Here we have 9 crystals that contain tellurium. We want one whose mean nearest-neighbour distance is 3.0719 Å, give or take 0.0200 Å. The runs use rVV10 in the unnamed plane-wave code, one candidate at a time. The mean atomic mass is already known for every candidate. The table lists it.

```
candidate      structure  mean atomic mass (u)
Ge7SnTe8              Cm                   103
GeSnSb4Te4Se4         Cm                   107
ZrHf2Te2Se2S2         C2                   103
Hf2TeSe2S           P3m1                   112
Ga2Pb2Te5          P-3m1                   132
TiWTe2S2            P3m1                    92
WMoTe4             P-3m1                   132
ZrHfTeS3              Cm                    82
WSn3Te8            P-6m2                   130
```

Earlier results for crystals that contain tellurium show a pattern. Those with a higher mean atomic mass mostly have a larger mean nearest-neighbour distance. We use this to choose the next candidate. We start with Hf2TeSe2S. The result is 2.6946 Å. The result is too low. A crystal with a higher mean atomic mass should help. We choose Ga2Pb2Te5, at 132 u, and get 3.0661 Å. The result is close enough to 3.0719 Å, and the search stops here.